The target is a Debye temperature of 206.8 K, with a tolerance of 9.0 K, among 11 crystals that contain silver. Each candidate is calculated separately with PBEsol in the unnamed code. The volume per atom of each candidate is already known from earlier calculations:

```
candidate	volume per atom (Å³)
Cu2AgAsSe4 (I-42m)	22.214
Al2Ag2TeSe3 (C2)	25.420
NiAg (R-3m)	13.552
Ga2CuAgTeSe3 (P1)	24.130
Y2ScAg3O6 (C2/m)	15.237
InAg2Au (P-3m1)	18.212
Ag3Pt (P6_3/mmc)	16.146
AgBr (zinc blende)	28.901
CsKAg4IBrCl4 (Pm)	30.206
In3NiAg (P3m1)	19.456
In3Ag3TeSe5 (Cm)	22.446
```

In earlier results for crystals that contain silver, the volume per atom and the Debye temperature mostly move in opposite directions. A larger volume per atom therefore points to a lower Debye temperature, and that guides the choice. I started with CsKAg4IBrCl4 and got a Debye temperature of 94.2 K. That is too low, so the next pick has a smaller volume per atom: In3Ag3TeSe5, with 22.446 Å³. It gives 210.7 K. With this result inside the tolerance, the search is complete after two runs.